Of 11 tantalum-doped crystals, which reaches a change in volume per atom of 1.8 %, within 0.1 %? Calculations with r2SCAN+D3(BJ)-ATM in the unnamed code answer this, one candidate at a time. The distance to the site's neighbours of each candidate, known from earlier calculations, is listed below.

```
candidate,crystal structure,defect,mean distance to neighbours (Å)
SrTiO3,cubic perovskite,"Ta-doped, cell of 40 atoms",1.962
HfTi2Pt4Sb4,I-42m,"Ta-doped, cell of 44 atoms",2.623
SrMoO4,I4_1/a,"Ta-doped, cell of 24 atoms",1.861
NbSiC2,P3m1,"Ta-doped, cell of 32 atoms",2.055
KNbO3,Amm2,"Ta-doped, cell of 40 atoms",2.005
Ge2SnO6,C2,"Ta-doped, cell of 36 atoms",1.848
BaSrZr2O6,I-42m,"Ta-doped, cell of 40 atoms",2.015
CdTe,zinc blende,"Ta-doped, cell of 32 atoms",2.734
InN,wurtzite,"Ta-doped, cell of 36 atoms",1.963
LaVO4,P2_1/c,"Ta-doped, cell of 24 atoms",1.857
Sr2ZnMoO6,I4/m,"Ta-doped, cell of 40 atoms",1.974
```

Among tantalum-doped crystals, those with a larger distance to the site's neighbours have mostly had a smaller change in volume per atom in earlier results, and the search uses this.

For Ta-doped HfTi2Pt4Sb4, the first candidate, the change in volume per atom is 0.3 %. The value lies below the target, so Ta-doped NbSiC2 is chosen for its smaller distance to the site's neighbours, 2.055 Å. It yields 0.0 %. Against the rule of thumb, Ta-doped NbSiC2 moved the result away from the target. The distance to the site's neighbours does not decide alone. With the result too low, we turn to Ta-doped Ge2SnO6, which has a smaller distance to the site's neighbours (1.848 Å). Result: 2.4 %. The last two results, joined by a straight line, suggest a distance to the site's neighbours of about 1.900 Å. The nearest candidate still available is Ta-doped SrMoO4 at 1.861 Å. It gives 0.2 %. The value falls short of the target, so the next candidate has a smaller distance to the site's neighbours. Ta-doped LaVO4, at 1.857 Å, gives 1.8 %. This meets the target within the tolerance, so the search ends here with this crystal.